The lattice parameter a of KGeAsCl2 (P-6m2) is to be brought to 4.31 Å, within 0.01 Å, by varying the pressure. Each run is a PBE calculation in CP2K. The accessible settings are limited to 0, 1.5, 3 and 4.5 GPa.

First run: 0 GPa, giving 4.45 Å. So far the value is too high, and pressure usually shortens the lattice parameters. Hence the next run uses 1.5 GPa. Result: 4.37 Å. By a straight line through the last two points, the target lies at about 2.6 GPa. 3 GPa is nearest and gives 4.31 Å. The result is close enough to 4.31 Å, and the search is complete after three runs.